## In search of the right pressure: the change in volume per atom of ScRu (CsCl type)

At which pressure does the change in volume per atom of ScRu (CsCl type) reach −6.64 %, within 0.30 %? Calculations with PBEsol in Quantum ESPRESSO are used to answer this question. Calculations are available only at the following settings: 4, 8, 12 and 16 GPa.

The search begins at 4 GPa, where the result is −2.38 %. With the extreme setting of the first run giving too high a result, every remaining candidate lay on a single side of it. Of these, 8 GPa was tried next, and the calculation returned −4.52 %.

A straight line through the previous two results meets the target at approximately 12.0 GPa. Running at the nearest available setting, 12 GPa, gives −6.46 %. That is close enough to the target of −6.64 %, so the search stops after three runs.

Taken together, the runs described above are set out in the table that follows, in chronological order.

<table>
<tr><th>pressure (GPa)</th><th>change in volume (%)</th></tr>
<tr><td>4</td><td>−2.38</td></tr>
<tr><td>8</td><td>−4.52</td></tr>
<tr><td>12</td><td>−6.46</td></tr>
</table>